# Tuning the strain normal to the plane of BaFe2AsP (I4mm) by biaxial strain in the (110) plane

The task is to find the biaxial strain in the (110) plane for which the strain normal to the plane of BaFe2AsP (I4mm) equals 1.666 %, allowing 0.200 %. Runs are done with SCAN in VASP. Possible settings for the runs: -3, -1.5, +1.5 and +3 % only.

First run at +3 %: -1.538 %.

As the value is too low and a crystal that is stretched in a plane usually gets thinner across it, the search moves to -1.5 %. This gives 0.835 %.

The last two runs, joined by a straight line, meet the target at roughly -3.1 %. Using -3 %, the nearest available, gives 1.639 %.

This is close enough to 1.666 %, so the search ends here, after three runs.

Each of the runs above appears in the following table, in chronological order.

```
strain (%)  normal strain (%)
3                      -1.538
-1.5                    0.835
-3                      1.639
```